**Mean nearest-neighbour distance across crystals that contain niobium: looking for a match to the target**

Among 14 crystals that contain niobium, the task is to find one with a mean nearest-neighbour distance of 2.232 Å, within 0.030 Å. Candidates were run with SevenNet-l3i5 in SevenNet 0.13.0, one by one.

For each candidate the mean atomic mass is already known. It is listed here.

```
candidate	structure	mean atomic mass (u)
TaNb2N3	Amm2	68
NbMnTlCo	F-43m	103
TiNbCo8Mo2	P3m1	67
ZrNbO4	Pmn2_1	41
NbMo7N8	P3m1	55
NbZn2	cubic Laves	75
SrCaTiNbO6	Pmmm	36
ZrNbGe2O8	P-4m2	38
Li2MgNb2O7	I4/mmm	28
BaZrNbPbO6	F-43m	62
Na2TaNbO6	Pm	42
Li6TaNbO16	C2	24
ScNbO4	Cmmm	34
Li2NbPO6	R3	23
```

Within crystals that contain niobium, the mean atomic mass and the mean nearest-neighbour distance have mostly risen together in earlier results: a higher mean atomic mass, a larger mean nearest-neighbour distance. That helps decide where to look.

The search begins with NbMnTlCo, which gives 2.697 Å. Since the value is too high, the next candidate should have a lower mean atomic mass. That is TiNbCo8Mo2, at 67 u, and it yields 2.457 Å. Drawing a straight line through the two most recent results gives a mean atomic mass of roughly 33 u. Among those left, ScNbO4 (34 u) is nearest, and its result is 2.025 Å. The last two results, joined by a straight line, suggest a mean atomic mass of about 50 u. The nearest candidate still available is NbMo7N8 at 55 u. It gives 2.181 Å. A linear estimate from the last two results points to a mean atomic mass near 62 u. The closest remaining candidate is BaZrNbPbO6, at 62 u, which yields 2.241 Å. So this is the crystal we were after, and no further candidates need checking.